Calculations with VASP at the LAK level were carried out candidate by candidate to find which of 11 crystals that contain lead has a minimum direct gap of 1.28 eV within 0.07 eV. Prior to these calculations, all structures were relaxed with rev-vdW-DF2. For every candidate, the mean atomic mass was available beforehand and is given below.

| candidate | structure | mean atomic mass (u) |
|---|---|---|
| SnPbO2 | Pma2 | 89.48 |
| Pb2Sb2O5 | P-3m1 | 81.99 |
| GePbO2 | P4/nmm | 77.96 |
| SnPbTeS | R3m | 121.39 |
| Pb3TeO6 | Cmcm | 84.52 |
| MgPbO2 | P4mm | 65.88 |
| SiPbSbAs | R3m | 107.99 |
| PbC2O4 | P-1 | 42.17 |
| GePbI2Cl2 | R-3m | 100.75 |
| PbSe | Cmcm | 143.09 |
| PbSe | NiAs type | 143.09 |

The choice among the candidates is guided by earlier results for crystals that contain lead, in which a higher mean atomic mass mostly came with a smaller minimum direct gap.

A first calculation for PbC2O4 gives 3.20 eV. As the result is too high, SiPbSbAs was taken next because of its higher mean atomic mass, 107.99 u, and it gives 1.32 eV. The target of 1.28 eV is met by SiPbSbAs, with 1.32 eV, after two runs.